The band gap of VReS4 (single layer) as a function of strain along a shortest lattice vector under uniaxial stress

To determine the strain along a shortest lattice vector under uniaxial stress that gives VReS4 (single layer) a band gap of 1.03 eV (within 0.02 eV), I performed calculations with revPBE in FLEUR. The geometries come from an earlier relaxation with PBE. Calculations are available only at the following settings: 0, +1.5, +3 and +4.5 %.

I started the search at 0 %, where the value comes out as 1.15 eV. I began at one end of the range of settings, and the result there was too high. All remaining candidates lie on the opposite side, so the second run uses +1.5 %. It gives 1.04 eV. This meets the target of 1.03 eV within the tolerance, which concludes the search.